The density of crystals that contain antimony and the search for a wanted value

Which of 11 crystals that contain antimony has a density of 5.868 g/cm³, within 0.200 g/cm³? Calculations with PET-OMAD-S in UPET 0.3.1 answer this, one candidate at a time. Each candidate's mean atomic mass is known beforehand, as the following table shows.

```
candidate	mean atomic mass (u)
AlIn3SbN3 (Pmm2)	67
Ba2SbPS6 (Fm-3m)	62
AlIn2Sb2As (I-4m2)	96
Au3Bi2Sb (P3m1)	188
MgSiSb2 (I-42d)	74
LiMgPdSb (F-43m)	65
Ca2GaSb (Amm2)	68
Nb2FeRuSb2 (P-4m2)	98
YSc3Sb4 (R-3m)	89
Mg4Cu4SnSb3 (P-43m)	70
BiSb3Te4S2 (Cm)	115
```

Among crystals that contain antimony, a higher mean atomic mass has mostly gone together with a higher density in earlier results. The search makes use of this tendency. For the first candidate, Au3Bi2Sb, the density is found to be 11.841 g/cm³. To bring the result down, a crystal with a lower mean atomic mass is chosen, namely YSc3Sb4 at 89 u, and it yields 5.797 g/cm³. The value lies within the tolerance, so this is the crystal the search was meant to find.